## Searching among crystals of space group Imma for a given density

One at a time, 11 crystals of space group Imma are calculated with r2SCAN in VASP until one has a density of 4.031 g/cm³, within 0.200 g/cm³.

The candidates and their known mean atomic mass are as follows:

| candidate | mean atomic mass (u) |
|---|---|
| TiCrCuS4 | 41.7 |
| TiNbC2 | 41.2 |
| TiRu | 74.5 |
| Sn3PbSeS3 | 92.3 |
| WSnSe4 | 103.1 |
| Cu4SiGe | 59.1 |
| VIr2W | 154.8 |
| Cd3SiO | 76.3 |
| SrTiO3 | 36.7 |
| Ca3SiO | 32.9 |
| MgSnO2 | 43.8 |

Earlier results for crystals of space group Imma show that those with a higher mean atomic mass mostly have a higher density. This guides the choice.

For Sn3PbSeS3, the first candidate, the density is 5.950 g/cm³.

The value is too high, so TiRu is tried next for its lower mean atomic mass of 74.5 u. It gives 8.450 g/cm³.

TiRu does not follow the rule of thumb: its result is further from the target. Other factors besides the mean atomic mass play a part, and the search continues. Since the value is too high, the next choice is Ca3SiO, whose mean atomic mass is lower at 32.9 u. The result is 2.612 g/cm³.

By a straight line through the last two points, the target lies at a mean atomic mass near 43.0 u. The closest candidate left, MgSnO2 at 43.8 u, yields 4.303 g/cm³.

The last two results, joined by a straight line, suggest a mean atomic mass of about 42.0 u. Among the rest, TiCrCuS4 (41.7 u) is nearest. It gives 3.951 g/cm³.

This crystal is the one looked for, found after five runs.